The density of Ga2Ge2Te5 (P-3m1) is to be brought to 6.67 g/cm³, within 0.01 g/cm³, by varying the biaxial strain in the (0001) plane. Each run is an LDA calculation in CP2K. The accessible settings are limited to -2.4, -1.2, 0, +1.2 and +2.4 %.

The search starts at -2.4 %, which gives 6.75 g/cm³.

-1.2 % is chosen next, because the value is too high and stretching a crystal usually lowers its density. It gives 6.67 g/cm³. This matches the target of 6.67 g/cm³ within the tolerance, so the search ends after two runs.